Using the unnamed code with PBE, we calculate the formation energy of 13 crystals of space group I4_1/a that contain oxygen, one at a time, until one reaches -2.58 eV/atom within 0.07 eV/atom. From earlier calculations, the candidates have the following values of volume per atom.

| candidate | volume per atom (Å³) |
|---|---|
| MoPbO4 | 15.572 |
| ZrTiO4 | 10.988 |
| ZrSnO4 | 11.780 |
| HfSnO4 | 11.675 |
| AgTcO4 | 14.618 |
| HfNbO4 | 11.265 |
| SrMoO4 | 15.165 |
| NaReO4 | 14.991 |
| SrMn2O4 | 12.702 |
| TaO2 | 11.879 |
| AuReO4 | 15.617 |
| AgReO4 | 15.060 |
| WPbO4 | 15.681 |

Among crystals of space group I4_1/a that contain oxygen, a larger volume per atom has mostly gone with a higher formation energy in earlier results. We use this to pick candidates. The first result, for AuReO4, is -1.01 eV/atom. The value is above the target. The next candidate should have a smaller volume per atom. HfNbO4 has 11.265 Å³, and it gives -2.83 eV/atom. A straight line through the last two results puts the target at a volume per atom of about 11.863 Å³. The closest remaining candidate is TaO2 (11.879 Å³), which gives -2.59 eV/atom. This crystal fits the search, and no further candidates need to be checked.